We look for the biaxial strain in the (001) plane at which Cu2O (Pn-3m) has a volume per atom of 12.877 Å³, within 0.004 Å³. The runs use r2SCAN in GPAW 26.7.0. Only the following settings are available for calculation: -1.2, 0, +1.2 and +2.4 %.

The first run, at 0 %, gives 12.919 Å³.

The current result is too high. It is known that stretching a crystal usually gives it more volume. The search therefore moves to −1.2 %, which yields 12.879 Å³.

The deviation from the target 12.877 Å³ is within the tolerance. The search ends here.